Finding a crystal with a target minimum direct gap among crystals that contain molybdenum

This search asks which of 10 crystals that contain molybdenum reaches a minimum direct gap of 0.96 eV, with a tolerance of 0.03 eV. The calculations use rVV10 in VASP and treat the candidates one by one. The table below lists the formation energy of all candidates, taken from calculations done earlier.

```json
[
  {"candidate": "Mo4Te7Se", "structure": "P3m1", "formation energy (eV/atom)": -0.2119},
  {"candidate": "WMoO6", "structure": "Amm2", "formation energy (eV/atom)": -2.1728},
  {"candidate": "WMoSe4", "structure": "Pmma", "formation energy (eV/atom)": -0.5191},
  {"candidate": "WMoTe3S", "structure": "P3m1", "formation energy (eV/atom)": -0.2175},
  {"candidate": "Mo2SeS3", "structure": "P3m1", "formation energy (eV/atom)": -0.8619},
  {"candidate": "W3MoS8", "structure": "P-6m2", "formation energy (eV/atom)": -0.9097},
  {"candidate": "WMoTe4", "structure": "P-6m2", "formation energy (eV/atom)": -0.0683},
  {"candidate": "WMo3Te3Se5", "structure": "P3m1", "formation energy (eV/atom)": -0.3603},
  {"candidate": "WMoO6", "structure": "Pmc2_1", "formation energy (eV/atom)": -2.1800},
  {"candidate": "WMoSeS3", "structure": "P3m1", "formation energy (eV/atom)": -0.8162}
]
```

Earlier work on crystals that contain molybdenum shows a trend that helps here, since a higher formation energy tends to come with a smaller minimum direct gap. Following this trend, we can pick the next candidate more sensibly.

Our first choice is WMo3Te3Se5. Its minimum direct gap turns out to be 0.30 eV.

This is too low, so we next try a crystal with a lower formation energy: W3MoS8, whose formation energy is -0.9097 eV/atom. It gives 1.36 eV.

A linear estimate from the last two results gives a formation energy of about -0.7024 eV/atom. The closest remaining candidate is WMoSeS3, at -0.8162 eV/atom. The result is 0.98 eV.

That is close enough to 0.96 eV, which makes this crystal the one we wanted. We needed three runs to find it.